The task is to find the pressure at which CdPbS2 (P4/mmm) has a volume per atom of 21.817 Å³, within 0.100 Å³. The runs use PET-MAD-S 1.6 in UPET 0.3.1. Results can be obtained for 0, 2, 4 and 6 GPa, and for no other settings.

Run one is made at 2 GPa and gives 22.974 Å³. Here the value is too high. It is known that pressure lowers the volume per atom, so 4 GPa is chosen next. The run gives 22.343 Å³. The straight line through the last two points meets the target near 5.7 GPa. Next, then, is 6 GPa, with 21.784 Å³. The search therefore ends here, after three runs, with a result close enough to 21.817 Å³.